**The net spin moment per atom of films that contain manganese and the search for a target value**

Which of 11 films that contain manganese has a net spin moment per atom of 1.026 μB, within 0.050 μB? To answer this, we run PBEsol calculations in Quantum ESPRESSO, one candidate at a time.

The following table shows the mean nearest-neighbour distance of the candidates, which earlier calculations provide.

```
candidate       crystal structure                    film  mean nearest-neighbour distance (Å)
MnSeO3(100)                  Pnma                  12.0 Å                               1.8125
CaMnO3(100)                  Pnma                   5.3 Å                               1.8833
Li2MnO2F(010)                  Cc                  13.1 Å                               1.9088
MnGe(001)                   P2_13                   9.4 Å                               2.4141
MnZn(110)               CsCl type                   4.2 Å                               2.5970
LiMnPO4(100)                  I-4                   7.2 Å                               1.6534
NbMnAs2(11-20)              P-3m1                   3.4 Å                               2.4752
Mn2ZnNi(110)               P4/mmm                   8.2 Å                               2.4573
Mn2Ni3Pd3(111)                  –  8 Å, Pd at the surface                               2.4675
MnPdTe2(10-10)              P-3m1                  10.7 Å                               2.7403
MnPd(110)               CsCl type                  13.0 Å                               2.6279
```

Earlier results for films that contain manganese show that those with a larger mean nearest-neighbour distance mostly have a larger net spin moment per atom. I use this to guide the choice. Our first calculation treats MnPd(110) and gives a net spin moment per atom of 2.225 μB. To bring the result down, we look for a crystal with a smaller mean nearest-neighbour distance. MnSeO3(100), at 1.8125 Å, gives 1.000 μB. This matches 1.026 μB within the tolerance, so the search ends here after two runs.